The question was which of 13 crystals that contain scandium has a minimum direct gap of 3.77 eV, to within 0.10 eV. I calculated the minimum direct gap for one candidate at a time with PBE in VASP 6.6.1.

The candidates' formation energies, from calculations done earlier, are set out in this table:

| candidate | structure | formation energy (eV/atom) |
|---|---|---|
| Y2Sc4GaN7 | R3m | -1.5294 |
| YSc3Ga2N6 | Pmm2 | -1.1513 |
| Sc2AsPO8 | I-4m2 | -2.5623 |
| ScPS4 | I-4 | -0.7849 |
| Sc6InN7 | R-3m | -1.5826 |
| YScBi2O6 | P3m1 | -2.2488 |
| YScBN3 | C2/m | -1.2022 |
| Y2ScInO6 | R3 | -3.0468 |
| ScIn3N4 | P-43m | -0.3188 |
| Sc2Ge2Te4S | Cm | -0.7156 |
| ScBN2 | P3m1 | -0.6780 |
| ScIn3O6 | Cm | -1.9853 |
| ScAuGe | half-Heusler | -0.7048 |

Earlier results for crystals that contain scandium show that those with a higher formation energy mostly have a smaller minimum direct gap, and I used that to guide the choice.

For YSc3Ga2N6, the first candidate, the minimum direct gap came out as 0.88 eV. Since the result is below the target, I picked Y2ScInO6, whose formation energy is lower, at -3.0468 eV/atom. It came out at 3.81 eV. So this is the crystal in question, and the search ended after two runs.